**A wanted substitution energy among tungsten-doped crystals that contain cobalt: search notes**

Aim: find which of 8 tungsten-doped crystals that contain cobalt reaches a substitution energy of 0.58 eV, give or take 0.09 eV. Method PBEsol, program unnamed, one crystal at a time. I collect the distance to the site's neighbours of each candidate from earlier calculations in the table below.

```
candidate,crystal structure,defect,mean distance to neighbours (Å)
Co3Mo,P6_3/mmc,"W-doped, cell of 24 atoms",2.518
ZrCo2Si2,I4/mmm,"W-doped, cell of 25 atoms",2.917
TaNb2Co3,P4/mmm,"W-doped, cell of 24 atoms",2.599
TiCo2NiSi5,Imm2,"W-doped, cell of 36 atoms",2.575
V3Co,Pm-3n,"W-doped, cell of 32 atoms",2.695
CoSi,P2_13,"W-doped, cell of 32 atoms",2.600
Co,fcc,"W-doped, cell of 27 atoms",2.495
TaCo3,Cu3Au type,"W-doped, cell of 32 atoms",2.509
```

My choice follows earlier results for tungsten-doped crystals that contain cobalt, in which a larger distance to the site's neighbours mostly came with a higher substitution energy. For W-doped ZrCo2Si2, the first candidate, the substitution energy is 3.24 eV. Since the value is too high, I pick W-doped CoSi, whose distance to the site's neighbours is smaller at 2.600 Å. Result: 2.61 eV. That is above the target. I move to a smaller distance to the site's neighbours and take W-doped Co (2.495 Å), which gives 0.46 eV. A straight line through the last two results puts the target at a distance to the site's neighbours of about 2.501 Å. Of the candidates left, W-doped TaCo3 is nearest (2.509 Å), and it gives 0.56 eV. This is the crystal sought. Search finished after four runs.